# Which of the crystals that contain zinc has the target band gap?

Which of 12 crystals that contain zinc has a band gap of 0.38 eV, within 0.08 eV? We calculate the band gap one candidate at a time with PBE in Quantum ESPRESSO 7.5.

For each candidate, the formation energy from earlier calculations is as follows.

\begin{tabular}{lrr}
\hline
candidate & structure & formation energy (eV/atom) \\
\hline
ZnAlCuAs2 & Pmmm & 0.15 \\
MgZn2CdO4 & P-42m & -1.58 \\
ZnCdRh4O8 & F-43m & -0.85 \\
Nb6ZnSn & Pm-3 & -0.05 \\
ZnS & wurtzite & -0.83 \\
MgZn2O3 & Imm2 & -1.81 \\
MgZnSi2O6 & P2/m & -2.30 \\
VZn2InAs4 & I-4 & -0.08 \\
MgZnCd4O6 & Cm & -1.32 \\
ZnSn3S4 & R-3m & -0.40 \\
ZnCdTe2 & P3m1 & -0.43 \\
MgZn4CdO6 & P3m1 & -1.52 \\
\hline
\end{tabular}

For crystals that contain zinc, earlier calculations suggest that the formation energy and the band gap tend to move in opposite directions: a higher formation energy mostly means a smaller band gap. That guides which candidate to try.

The first candidate is MgZnCd4O6, and its band gap comes out as 0.26 eV.

Below the target. MgZn4CdO6 has a lower formation energy, −1.52 eV/atom, and gives 0.39 eV.

That matches the target of 0.38 eV, and the search ends after two runs.